### Lattice parameter b of Mg2Si2AsP3 (C2) as a function of share of P replaced by S

The lattice parameter b of Mg2Si2AsP3 (C2) was to be brought to 5.7162 Å, within 0.0100 Å, by choice of the share of P replaced by S. The runs used MACE-MPA-0 in MACE. Only the settings 0, 4.17, 6.67 and 16.67 % were available for the runs.

The run at 6.67 % came first and gave 5.7395 Å. The value was too high. With only one run, the direction was unknown, so a second run followed at 16.67 %, giving 5.6911 Å. Neither 6.67 % nor 16.67 %, adjacent among the available settings, gave a result within the tolerance, although 5.7162 Å lay between their results. Interpolating linearly between the two suggested about 11.5 %. The better result came from 6.67 %, with 5.7395 Å.